At what pressure does the lattice parameter a of CsF (rock salt) reach 6.075 Å, within 0.020 Å? We answer this with calculations using SevenNet-0 in SevenNet. Only the following settings are available for runs: 0, 1, 2, 3 and 4 GPa.

We begin at 0 GPa and obtain 6.120 Å.
At this stage the value is too high. Physics helps with the next step: pressure usually shortens the lattice parameters. We therefore choose 2 GPa, which gives 5.943 Å.
The target is enclosed by the runs at 0 GPa and 2 GPa, and the setting 1 GPa lies between them. There we find 6.021 Å.
We are left with two neighbouring settings, 0 GPa and 1 GPa, whose results bracket the target of 6.075 Å without either falling within the tolerance. The closer result belongs to 0 GPa: 6.120 Å. A straight line through both results meets the target at about 0.5 GPa.